### Searching among point defects in crystals that contain oxygen for a given substitution energy

Our task is to find, among 12 point defects in crystals that contain oxygen, a crystal whose substitution energy equals 10.79 eV within 0.30 eV. Calculations with r2SCAN in the unnamed plane-wave code are carried out for one candidate at a time. The table below lists the change in volume per atom of the candidates, as obtained in earlier calculations.

| candidate | crystal structure | defect | change in volume (%) |
|---|---|---|---|
| GaInO3 | P6_3/mmc | Hg-doped, cell of 40 atoms | 0.80 |
| HfO2 | Pca2_1 | F-doped, cell of 24 atoms | 1.03 |
| SrRuTeO6 | P312 | F-doped, cell of 27 atoms | 1.02 |
| Ba2TiNbO6 | P4/mmm | N-doped, cell of 30 atoms | 0.64 |
| CaSO4 | Cmcm | In-doped, cell of 48 atoms | 0.95 |
| SnSiO4 | Cmmm | Nb-doped, cell of 24 atoms | 0.05 |
| CaNi3O4 | Pm-3n | P-doped, cell of 32 atoms | 4.16 |
| KNbO3 | Amm2 | Na-doped, cell of 30 atoms | -0.74 |
| Al2O3 | R-3c | P-doped, cell of 40 atoms | 5.05 |
| NiMoO4 | P2/c | Ga-doped, cell of 24 atoms | -0.30 |
| IrWO5 | Amm2 | Nb-doped, cell of 28 atoms | 0.72 |
| BaO | NiAs type | Ca-doped, cell of 36 atoms | -1.76 |

For point defects in crystals that contain oxygen, earlier results indicate that the substitution energy is mostly higher where the change in volume per atom is larger. The choice of candidate is guided accordingly. The first candidate is In-doped CaSO4. Its substitution energy comes out as 6.35 eV. The result falls short of the target. We therefore turn to P-doped CaNi3O4, whose change in volume per atom is larger at 4.16 %, and obtain 4.57 eV. The rule of thumb fails for P-doped CaNi3O4, whose result lies further from the target. Other factors besides the change in volume per atom must play a part. We continue the search. Since the value is too low, the next candidate should have a larger change in volume per atom. We choose P-doped Al2O3 (5.05 %), which gives 10.83 eV. The value is within the tolerance of the target, and this crystal is the one sought.